My question here is which of 14 crystals of space group C2 that contain selenium reaches a formation energy of −0.90 eV/atom, with a tolerance of 0.02 eV/atom. I answered it by calculating candidates one after another with PET-MAD-S 1.6 in UPET. I list here the mean atomic mass of the candidates, a quantity already available for all of them.

```
candidate,mean atomic mass (u)
HfTiZn2Cu4Se8,78
In2Ag2SeS3,78
TaNb3Ge2Se2,95
Mg2Ag4GeSnSe8,81
GaIn3Te2Se2,103
Zn2Al3InSe8,68
In2Au2SeS3,100
Cd4Hg2Te4SeS,123
Sn4Se7S,88
CaMgZn2Sn2Se8,76
Nb4P4SeS3,56
Nb4P4Se3S,64
Al3InHg2Se8,88
ZnIn4CdSe8,91
```

Earlier results for crystals of space group C2 that contain selenium show that those with a higher mean atomic mass mostly have a higher formation energy. I use this to guide the choice of the next candidate. For ZnIn4CdSe8, the first candidate, I obtain −0.74 eV/atom. As the value is too high, I went on to CaMgZn2Sn2Se8, whose mean atomic mass of 76 u is lower. The calculation gives −0.89 eV/atom. I stop here, since this crystal meets the target of −0.90 eV/atom.